Which of 16 crystals that contain rubidium has a band gap of 2.110 eV, within 0.300 eV? We calculate the band gap for one candidate at a time with MS2 in GPAW 26.7.0. The structures used here come from an earlier relaxation with PBE.

The table lists the mean atomic mass of each candidate. These values are already known.

```
candidate    structure  mean atomic mass (u)
RbKMg2F6         Fm-3m                  28.7
RbKHgO2           I4mm                  71.4
RbPbIBr2        P4/mmm                 115.9
RbGeIBr2        P4/mmm                  89.0
RbKCa2F6         Fm-3m                  31.9
RbNa3F4          Pm-3m                  28.8
RbSrIBr2        P4/mmm                  92.0
RbIO4           I4_1/a                  46.1
CsRb3I2Br2      I4/mmm                 100.4
Rb2Na2PBr         P4mm                  54.6
RbLaAl2As2          Pm                  71.4
CsRb2KI2Br2      I-4m2                  94.6
RbSnIBr2        P4/mmm                  98.2
CsRb         CsCl type                 109.2
RbKCd2F6         Fm-3m                  46.3
RbAu3O2          P-3m1                 118.1
```

Among crystals that contain rubidium, a higher mean atomic mass mostly goes with a smaller band gap. Earlier results show this, and the search uses it.

The first candidate is CsRb2KI2Br2. Its band gap comes out as 4.458 eV. The result is above the target. Next is RbAu3O2, whose mean atomic mass is higher, at 118.1 u. It gives 1.904 eV. This is the one that was looked for. The search stops after two runs.